A screen of crystals of four elements for a target minimum direct gap

The search covers 14 crystals of four elements. Its aim is a minimum direct gap of 2.376 eV, within 0.080 eV. Each step is one calculation with MS2 in GPAW. The formation energy of every candidate is known from earlier calculations. It is listed below.

```
candidate	structure	formation energy (eV/atom)
ScAl2InN4	P4mm	-0.977
Li2YScS4	C2/m	-2.002
Al4CN2O	I-42m	-1.367
In4SeC2S	I-4	0.168
AlCuNF	P3m1	-1.210
Li2ScBiS4	C2/m	-1.373
ZnCdSeS	R3m	-0.659
CaMgAsCl	Pmm2	-1.329
LaBe2N2Cl	P-6m2	-0.848
CaMgAsI	Pmm2	-0.952
Li2ScAsS4	C2/m	-1.294
Na2LiInP2	P-4m2	-0.536
BaGaGeH	P3m1	-0.545
Cd4TeSeS2	Cm	-0.545
```

The choice of candidate follows a rule for crystals of four elements. In earlier results, a higher formation energy mostly came with a smaller minimum direct gap.

The calculation for ScAl2InN4 comes first. Its minimum direct gap is 1.148 eV.

A result that is too low calls for a lower formation energy. The candidate Li2YScS4 has -2.002 eV/atom. It yields 2.335 eV.

This result meets the target of 2.376 eV. The search ends with this crystal.